Searching films with (100) faces for a wanted ionisation energy

Here we search 12 films with (100) faces for an ionisation energy of 5.7 eV. The tolerance is 0.1 eV. We calculate one candidate after the other with HSE06@PBE in GPAW. The structures used here come from an earlier relaxation with PBE.

First, the band gap of every candidate. Earlier calculations give these values:

| candidate | crystal structure | film | band gap (eV) |
|---|---|---|---|
| YAl3N4(100) | C2/m | 14.8 Å | 2.2 |
| PbSbBrO2(100) | I4mm | 3.9 Å | 3.5 |
| GaAlP2(100) | P-4m2 | 9.7 Å | 1.7 |
| Si2CN4(100) | Aea2 | 11.1 Å | 5.1 |
| Si2Sn(100) | I-4m2 | 8.3 Å, H-capped | 1.4 |
| AlIn2AsP2(100) | Imm2 | 8.3 Å | 2.1 |
| Mg3ZnO4(100) | I4/mmm | 10.7 Å | 4.0 |
| SiGe(100) | Pmma | 5.9 Å, H-capped | 2.2 |
| ZrHfO4(100) | Pmmn | 7.2 Å | 5.5 |
| Al4N3F3(100) | C2 | 12.3 Å | 2.8 |
| CdSO4(100) | Pmn2_1 | 6.6 Å | 4.6 |
| Ga4In2SbAsP4(100) | – | 8 Å, Sb at the surface | 1.8 |

Among films with (100) faces, a larger band gap mostly goes with a higher ionisation energy, according to earlier results. That helps us pick the next candidate.

1. We begin with Ga4In2SbAsP4(100) and get 5.3 eV.
2. This is too low, so we go to a crystal with a larger band gap. That is YAl3N4(100), with 2.2 eV. Its result is 4.4 eV.
3. This is further from the target than before, even though YAl3N4(100) was chosen by the rule of thumb. Clearly the band gap is not the only thing that matters. We keep going. We are below the target. So we look for a larger band gap. PbSbBrO2(100), at 3.5 eV, gives 6.4 eV.
4. A linear estimate through the last two points gives a band gap of about 3.0 eV. Among the remaining crystals, Al4N3F3(100) is nearest (2.8 eV). We get 5.7 eV.

So the search ends here, after four runs. This is the crystal we wanted.